**Finding a wanted elastic constant C12 among crystals that contain aluminium**

Target: an elastic constant C12 of 33.9 GPa, within 4.0 GPa. Candidates: 12 crystals that contain aluminium. Each is calculated with MACE-MPA-0+D3(BJ) in MACE, one at a time. The formation energy of each candidate is known from earlier calculations:

\begin{tabular}{lr}
\hline
candidate & formation energy (eV/atom) \\
\hline
Sc4AlN5 (R-3m) & -1.945 \\
InAlSb2 (P-4m2) & -0.060 \\
Al3GaS6 (R3) & -1.028 \\
AlGa4P5 (I-4m2) & -0.446 \\
Al4SbAs2P (P3m1) & -0.343 \\
Al4SbAsP2 (R3m) & -0.375 \\
YAlO3 (cubic perovskite) & -3.459 \\
LiAlCd2Te4 (I-42m) & -0.508 \\
Al2HgSiO6 (P-3m1) & -2.176 \\
AlAgPt3O8 (R3m) & -0.930 \\
Al3Ga2As3P2 (R3m) & -0.428 \\
Al3GaIn2N6 (P31m) & -0.834 \\
\hline
\end{tabular}

For crystals that contain aluminium, a higher formation energy mostly goes with a lower elastic constant C12. The choice of candidate follows this.

Al3GaIn2N6 is calculated first. The elastic constant C12 is 119.5 GPa. The value is above the target, so we pick a higher formation energy. Al4SbAs2P has -0.343 eV/atom and gives 62.1 GPa. Drawing a straight line through the last two results gives a formation energy near -0.102 eV/atom. Next is InAlSb2, with -0.060 eV/atom. It gives 25.9 GPa. The search stopped after three runs. According to the results and the search rule, the wanted formation energy lies between -0.343 eV/atom and -0.060 eV/atom. No untried candidate has a formation energy in this range. The closest result was 25.9 GPa, for InAlSb2.